### Searching crystals of three elements for a wanted band gap

We search 10 crystals of three elements for a band gap of 5.402 eV. The tolerance is 0.200 eV. Candidates are calculated one at a time with GLLB-SC in GPAW. These calculations use structures that were relaxed with PBE. The table gives the known mean atomic mass of each candidate:

| candidate | mean atomic mass (u) |
|---|---|
| Cd3HgS4 (P3m1) | 83 |
| Si7PbC8 (P3m1) | 31 |
| Ga3AlAs4 (P3m1) | 67 |
| ZrSi5N8 (I-4) | 25 |
| Ca3Al2N4 (C2/c) | 26 |
| YAgO2 (P6_3/mmc) | 57 |
| PbBrCl (P4/nmm) | 108 |
| NaInO2 (R-3m) | 42 |
| NaNO3 (R32) | 17 |
| HfTiS4 (P2_12_12) | 59 |

The trend holds within crystals of three elements. Earlier results link a higher mean atomic mass to a smaller band gap in most cases. So the mean atomic mass guides the choice. Starting with Ca3Al2N4, we obtain 5.082 eV. Too low. The next choice is ZrSi5N8, whose mean atomic mass is lower, at 25 u. Its result is 5.336 eV. The target was 5.402 eV. This crystal meets it, so the search stops here.